**Search among germanium-doped crystals for a target maximum gap near the Fermi level**

Which of 14 germanium-doped crystals has a maximum gap near the Fermi level of 2.688 eV, within 0.100 eV? The maximum gap near the Fermi level is calculated for one candidate at a time with PBEsol in VASP.

From earlier calculations, the distance to the site's neighbours values are as follows.

```
candidate	crystal structure	defect	mean distance to neighbours (Å)
AlGaAsP	P3m1	Ge-doped, cell of 36 atoms	2.422
GaInO3	R3c	Ge-doped, cell of 40 atoms	1.953
GaHO2	Pmn2_1	Ge-doped, cell of 32 atoms	2.058
Na3AsS4	I-43m	Ge-doped, cell of 32 atoms	2.226
SrSi6N8	Imm2	Ge-doped, cell of 30 atoms	2.303
BaAl2Si2O8	P-3	Ge-doped, cell of 39 atoms	1.745
AlGa2InSb3P	Pm	Ge-doped, cell of 32 atoms	2.661
Al2AsP	R3m	Ge-doped, +1.2% biaxial strain in the (0001) plane, cell of 28 atoms	2.451
AlIn4P5	I-4	Ge-doped, cell of 30 atoms	2.576
Ga6AsP5	P3m1	Ge-doped, cell of 36 atoms	2.403
ScAl2GaN4	P-42m	Ge-doped, cell of 32 atoms	1.899
Al6AsP5	Cm	Ge-doped, cell of 36 atoms	2.441
ScAl3O6	R3	Ge-doped, cell of 40 atoms	2.113
AlGa2As3	P3m1	Ge-doped, cell of 24 atoms	2.440
```

In earlier results for germanium-doped crystals, the maximum gap near the Fermi level is mostly smaller when the distance to the site's neighbours is larger. This is used to choose the next candidate.

The first candidate is Ge-doped GaInO3, with a calculated maximum gap near the Fermi level of 1.455 eV. Too low. The next choice is Ge-doped BaAl2Si2O8, whose distance to the site's neighbours is smaller at 1.745 Å. It yields 4.718 eV. A linear estimate from the last two results gives a distance to the site's neighbours of about 1.874 Å. The closest remaining candidate is Ge-doped ScAl2GaN4 (1.899 Å), which yields 2.716 eV. This crystal meets the criterion, so no further candidates are checked.